Search over strain along [001] under uniaxial stress for TaNbAs2P2 (Cm), target mean nearest-neighbour distance 2.5240 Å within 0.0007 Å, using PBEsol in GPAW 26.7.0. Choice of setting is restricted to 0, +1, +2 and +3 %.

Beginning at +1 %: 2.5146 Å.
Because stretching a crystal usually moves its atoms apart and the current value is too low, +3 % is tried next. It gives 2.5238 Å.
This lies within tolerance. No further runs are needed.